Question: which of the 13 films with (10-10) faces reaches an ionisation energy of 4.6 eV, within 0.1 eV? It is answered by calculating one candidate at a time with r2SCAN in VASP. From earlier calculations, the candidates have the band gaps shown in the table.

```
candidate       crystal structure              film  band gap (eV)
Zr2HfS6(10-10)              P-3m1             8.1 Å           1.57
ZnSe(10-10)              wurtzite             6.9 Å           2.37
CsICl2(10-10)                R-3m             3.6 Å           3.24
SiSn(10-10)                 P-3m1  11.0 Å, H-capped           0.93
Mg3Se2S(10-10)              P-3m1             6.6 Å           1.23
AcN(10-10)               wurtzite             7.3 Å           0.41
CdPbSe2(10-10)             P6_3mc            11.0 Å           1.69
AlP(10-10)               wurtzite            13.4 Å           2.08
KAgBr2(10-10)               P-3m1             7.3 Å           2.85
GaP(10-10)               wurtzite            10.0 Å           1.67
InSb(10-10)              wurtzite             8.0 Å           0.95
SiGe(10-10)              wurtzite   6.8 Å, H-capped           1.28
CdTe(10-10)              wurtzite            15.9 Å           1.55
```

Among films with (10-10) faces, a larger band gap has mostly gone with a higher ionisation energy in earlier results, so the search uses this as a guide.

1. The search begins with Mg3Se2S(10-10), which gives 4.4 eV.
2. Since the value is too low, the search moves to a larger band gap. The choice is SiGe(10-10) (1.28 eV), which gives 4.7 eV.

Match found. The search is complete after two runs.